**Dependence of the density of ZrHfTiPb3O9 (P3m1) on the biaxial strain in the (0001) plane and choice of a working point**

At which biaxial strain in the (0001) plane does the density of ZrHfTiPb3O9 (P3m1) reach 8.51 g/cm³, within 0.02 g/cm³? This is answered by calculations with r2SCAN in VASP. The possible settings for a run are limited to -1, 0, +1 and +2 %, so the answer has to be found among these values.

Run 1 is made at 0 %. It gives 8.72 g/cm³.

Because stretching a crystal usually lowers its density, a result that is too high tells us which side to search next. The protocol takes +2 % and obtains 8.50 g/cm³.

The target is reached at +2 %, where the calculation gives 8.50 g/cm³. In all, two runs were made.

Between the runs, an interpolation places the exact value of 8.51 g/cm³ near +1.91 %.